Search over pressure for a target lattice parameter c of W3MoSe12 (P4)

Goal: a lattice parameter c of 10.97 Å (tolerance 0.08 Å) for W3MoSe12 (P4), by adjusting the pressure. Method: PBE+D3(BJ) in the unnamed code. I can only run calculations at the following settings: 0, 1, 2 and 4 GPa.

The first run, at 4 GPa, gave 9.90 Å.

The value so far is too low. Since pressure usually shortens the lattice parameters, I moved to 2 GPa, which gave 10.51 Å.

I continued in the same direction to 1 GPa, since the previous step had not gone far enough. It gave 11.00 Å.

The result lies within the tolerance of the target, so no further runs are needed.

By interpolation between the runs, the value would equal 10.97 Å at about 1.06 GPa.